A search of crystals that contain platinum for a chosen transverse speed of sound

The question is which of 11 crystals that contain platinum has a transverse speed of sound of 1.80 km/s, within 0.03 km/s. The transverse speed of sound is calculated with PET-OMat-S in UPET 0.3.1, one candidate at a time.

The following table gives, for each candidate, the mean nearest-neighbour distance obtained in earlier calculations.

```json
[
  {"candidate": "Nb2NiPt", "structure": "Pmm2", "mean nearest-neighbour distance (Å)": 2.76},
  {"candidate": "Al5CoPt3Ru", "structure": "Amm2", "mean nearest-neighbour distance (Å)": 2.59},
  {"candidate": "NiPd2Pt2", "structure": "Cm", "mean nearest-neighbour distance (Å)": 2.71},
  {"candidate": "LaPtSb", "structure": "half-Heusler", "mean nearest-neighbour distance (Å)": 2.97},
  {"candidate": "Al6Co3AgPt2", "structure": "P-3m1", "mean nearest-neighbour distance (Å)": 2.57},
  {"candidate": "PdPt3Si4", "structure": "P-1", "mean nearest-neighbour distance (Å)": 2.44},
  {"candidate": "CoNiPt2", "structure": "Cmmm", "mean nearest-neighbour distance (Å)": 2.65},
  {"candidate": "Fe3Ni4Pd2Pt3", "structure": "Pmm2", "mean nearest-neighbour distance (Å)": 2.57},
  {"candidate": "PtIr7", "structure": "Fmm2", "mean nearest-neighbour distance (Å)": 2.73},
  {"candidate": "Mn2Ni5Pt", "structure": "P4/mmm", "mean nearest-neighbour distance (Å)": 2.53},
  {"candidate": "FeNi2Pt2", "structure": "Imm2", "mean nearest-neighbour distance (Å)": 2.50}
]
```

For crystals that contain platinum, earlier calculations indicate that where the mean nearest-neighbour distance is larger, the transverse speed of sound is mostly lower. This trend steers the search. The first candidate is CoNiPt2, with a calculated transverse speed of sound of 2.44 km/s. That is too high, so a crystal with a larger mean nearest-neighbour distance is chosen next: Nb2NiPt, whose mean nearest-neighbour distance is 2.76 Å. It gives 2.39 km/s. The value is too high, which points to a larger mean nearest-neighbour distance. The next choice, LaPtSb at 2.97 Å, yields 1.81 km/s. This meets the target of 1.80 km/s within the tolerance, so this crystal is the match, after three runs.